Goal: a mean nearest-neighbour distance of 1.6600 Å for YC2 (I4/mmm), within 0.0020 Å, set by pressure. All runs are r2SCAN+SOC calculations in the unnamed code. Calculations can be set up at 0, 3, 6 and 12 GPa and at no other settings.

The search begins at 12 GPa, with a result of 1.6563 Å. Pressure usually brings the atoms closer together. As the value is too low, 6 GPa is the next setting to try. It gives 1.6661 Å. Look at 6 GPa and 12 GPa. No other setting lies between them. The target of 1.6600 Å falls between their results. But both results miss the tolerance. So the search ends with 12 GPa as the closest, at 1.6563 Å. Drawing a straight line between the two results gives about 9.7 GPa.